## Finding the strain along [0001] under uniaxial stress at which SiO2 (P3_121) reaches a target uniaxial stress

For SiO2 (P3_121), the aim is to find the strain along [0001] under uniaxial stress at which the uniaxial stress comes to 0.995 GPa, within 0.200 GPa, using PBEsol calculations in VASP 6.6.1. Only the settings -2, -1, +1 and +2 % were available for the runs.

With -2 % as the first setting, the result is -1.851 GPa. It is known that more stretching needs more tensile stress. With the present value too low, the next run therefore uses -1 %, which yields -0.911 GPa.

From a straight line through the last two points, about +1.0 % should reach the target. Running at the nearest setting, +1 %, gives 0.908 GPa. Since this result is close enough to the target of 0.995 GPa, the search ends.